Task: find which of 11 crystals that contain bromine had an effective electron mass of 0.079 mₑ, within 0.010 mₑ. The effective electron mass was calculated with PBEsol in ABINIT, one candidate at a time. Known from previous calculations, the band gap of the candidates was as follows.

| candidate | structure | band gap (eV) |
|---|---|---|
| Cs3Rb3IBr2Cl3 | Cmm2 | 4.1 |
| CsCdBr3 | cubic perovskite | 0.7 |
| CsGeBrCl2 | P4/mmm | 0.3 |
| CsCaBr3 | cubic perovskite | 4.4 |
| Ag5BrCl4 | C2/m | 0.6 |
| Cs6Br4O | R-3c | 2.0 |
| CaBrCl | P2/m | 4.7 |
| AgBr | rock salt | 0.5 |
| Li2H4BrClO2 | P2_1/m | 5.0 |
| CsGeBr3 | cubic perovskite | 0.4 |
| Cs3BiSbBr9 | P3m1 | 2.1 |

For crystals that contain bromine, earlier results showed band gap and effective electron mass rising together: where the band gap was larger, the effective electron mass was mostly larger as well. The candidates were chosen accordingly.

The first crystal calculated was Ag5BrCl4, with a result of 0.235 mₑ.

Result too high. Moved to a smaller band gap with CsGeBrCl2 (0.3 eV): 0.069 mₑ.

That matched the target of 0.079 mₑ within the tolerance, and the search among crystals stopped here.